## The mean nearest-neighbour distance of ZrNbPb2O6 (P4/mmm) as a function of pressure

Using PBEsol in Quantum ESPRESSO, we search for the pressure that gives ZrNbPb2O6 (P4/mmm) a mean nearest-neighbour distance of 2.16 Å, within a tolerance of 0.01 Å. Only the settings 0, 5, 10 and 20 GPa can actually be computed here.

At 5 GPa, the first result is 2.18 Å.

The current value is too high. From physics, pressure usually brings the atoms closer together, so the search moves on to 10 GPa. The result is 2.16 Å.

This lands close enough to 2.16 Å, and we stop.